Progress on matching a set volume per atom among crystals that contain lanthanum

We have been working through 11 crystals that contain lanthanum to find one with a volume per atom of 13.82 Å³, within 0.50 Å³, by calculating the volume per atom of each candidate in turn with r2SCAN+rVV10 in the unnamed plane-wave code.

We started from the known mean atomic mass of all candidates, given in the table below.

| candidate | structure | mean atomic mass (u) |
|---|---|---|
| LaY4N5 | R-3m | 56.46 |
| Ba2LaTaO6 | R-3 | 69.05 |
| LaGaB2O6 | R3 | 32.62 |
| LaAlO3 | cubic perovskite | 42.78 |
| LaIr3Si2 | P6/mmm | 128.62 |
| LaTaO4 | P2/c | 63.98 |
| LaNbAlPbO6 | P4_2/mmc | 56.20 |
| KLaTiO4 | P4/nmm | 41.41 |
| LaPbO | P4/nmm | 120.70 |
| LaYCu2Sb4 | P4mm | 105.24 |
| La4TeSO4 | Cmmm | 77.93 |

The selection was guided by the trend seen earlier for crystals that contain lanthanum, in which a higher mean atomic mass mostly comes with a larger volume per atom.

The first candidate was LaAlO3, whose volume per atom came out as 10.78 Å³. With the value below the target, we moved to LaTaO4, whose mean atomic mass of 63.98 u is higher, and found 13.66 Å³. With this result the sought crystal had been found, and no further candidates were examined.